The biaxial strain in the (110) plane at which the volume per atom of MnZn (CsCl type) equals 13.072 Å³, to within 0.030 Å³, is found by calculations in SIESTA with WC. Runs can be carried out at -1, 0, +1 and +2 % and at no other setting.

Starting at 0 % gives 12.682 Å³.

The current result is too low. It is known that stretching a crystal usually gives it more volume. The search therefore moves to +2 %, which yields 13.071 Å³.

The result lies within the tolerance, and the search stops here, after two runs.